Which of the crystals that contain barium meets a formation energy target

The search covers 11 crystals that contain barium. Sought: a formation energy of -1.107 eV/atom within 0.100 eV/atom, calculated with PBE in GPAW 26.7.0, one candidate per run.

Known in advance for all candidates: the mean atomic mass.

| candidate | structure | mean atomic mass (u) |
|---|---|---|
| BaZr2PbO6 | Amm2 | 62 |
| BaCa3S | Pm-3m | 58 |
| BaZn2Ga2 | P4/nmm | 82 |
| BaMnS3 | P6_3/mmc | 58 |
| BaMg2Bi2 | P-3m1 | 121 |
| K2BaS2 | P-3m1 | 56 |
| BaSiN2 | Cmce | 48 |
| Ba2HfMnO6 | P4/mmm | 60 |
| Ba2TiRuO6 | C2/m | 52 |
| Ba2ZrTiO6 | Fm-3m | 51 |
| BaFeAgAs2 | I-4m2 | 90 |

Guide for the search: in crystals that contain barium, earlier results pair a higher mean atomic mass mostly with a higher formation energy.

First candidate: BaCa3S, with a formation energy of -0.639 eV/atom. Since the value is above the target, BaSiN2 follows, with its lower mean atomic mass of 48 u. It gives -1.077 eV/atom. That matches the target within tolerance. The search ends with this crystal.